For BaS (rock salt), the aim is a density of 4.38 g/cm³, within 0.01 g/cm³, and the quantity to be varied is the biaxial strain in the (111) plane. The calculations were carried out at the PET-OMat-S+D3(BJ) level in UPET 0.3.1. Calculations are, however, available only at -1.5, -0.75, 0, +0.75 and +1.5 %, so the answer must be drawn from these settings alone.

The calculation at 0 % returns 4.31 g/cm³.

−0.75 % is the setting taken next. The reasoning is straightforward: the value is at present too low, and stretching a crystal usually lowers its density. At −0.75 % the calculation gives 4.35 g/cm³.

A linear estimate from the last two points places the target near −1.31 %, so the next run is at −1.5 %, the closest setting available. It gives 4.38 g/cm³.

The target of 4.38 g/cm³ is thereby met to within the tolerance, and the search stops here.